Pressure required for a given effective hole mass of K2BrCl (P4/mmm)

The target is an effective hole mass of 1.251 mₑ for K2BrCl (P4/mmm), to within 0.020 mₑ. The setting varied is pressure, and each run uses PBE in Quantum ESPRESSO 7.5. The data cover the settings 0, 1.5, 3 and 4.5 GPa and no others.

Starting at 0 GPa yields 1.534 mₑ. Too high a value at the very first setting, which lies at one end of the range, leaves settings on one side only. Of these, 1.5 GPa is tried next and gives 1.364 mₑ.

The last two runs, joined by a straight line, point to roughly 2.5 GPa. 3 GPa is the closest setting available and yields 1.254 mₑ. With that, the result lies within the tolerance, and the search stops after three runs.